Using GLLB-SC in GPAW, we calculate the band gap of one candidate at a time, looking among 9 crystals of three elements for one that gives 6.937 eV within 0.300 eV. Before these calculations, the crystal structures had been relaxed with a different method, r2SCAN. Here is the mean atomic mass of each candidate, known before the search begins.

| candidate | structure | mean atomic mass (u) |
|---|---|---|
| NaBiF6 | R-3 | 43 |
| Si2GeO6 | C222 | 25 |
| AlPO4 | I-4 | 20 |
| GaAgO2 | R-3m | 52 |
| CdPbS2 | P3m1 | 96 |
| Mg5Se4S | Immm | 47 |
| Ga5InN6 | Cm | 46 |
| Si3GeO8 | P-4 | 24 |
| SrTlI3 | Cmcm | 135 |

A useful pattern from earlier results: among crystals of three elements, a higher mean atomic mass mostly comes with a smaller band gap. We will use this as a guide.

We start with AlPO4. The calculation gives 10.383 eV. Too high. The next candidate should have a higher mean atomic mass, so we take GaAgO2, at 52 u, and get 1.577 eV. A linear estimate from the last two results suggests a mean atomic mass of about 33 u. Among the crystals still left, Si2GeO6 is nearest, at 25 u. Its result is 8.175 eV. We are above the target, so we go to NaBiF6, whose mean atomic mass of 43 u is higher. This gives 6.256 eV. The search is now finished, and it has not found the crystal we were after. From the rule behind the search and the values computed so far, the mean atomic mass should fall between 25 u and 43 u. Checking the remaining candidates shows that none of them is in this range. The nearest result came from NaBiF6, at 6.256 eV.